### A search over strain along [001] under uniaxial stress for a target transverse strain of PtIr7 (Fmm2)

This section searches for the strain along [001] under uniaxial stress that brings the transverse strain of PtIr7 (Fmm2) to 0.4 %, within 0.1 %. All runs use PBEsol in VASP. Our runs are limited to the settings -3, -1.5, +1.5 and +3 %.

The search starts at -3 %, where the result is 0.9 %. The current value is too high, and a crystal that is stretched in one direction usually shrinks across it. The next setting is therefore -1.5 %. It returns 0.4 %. The search stops here, with two runs in total, because this value matches 0.4 % closely enough.